The question is at which biaxial strain in the (001) plane the volume per atom of SrTiO3 (I4/mcm) reaches 12.042 Å³, within 0.020 Å³. I answer it with PBEsol calculations in VASP 6.6.1. Runs are available only at -1.5, -0.75, 0, +0.75 and +1.5 %.

A first calculation at 0 % yields 11.804 Å³. The value so far is too low. Since stretching a crystal usually gives it more volume, I moved to +1.5 %, which gave 12.043 Å³. This is close enough to the target of 12.042 Å³, and the search ends after two runs. For exactly 12.042 Å³, interpolation between the runs gives roughly +1.494 %.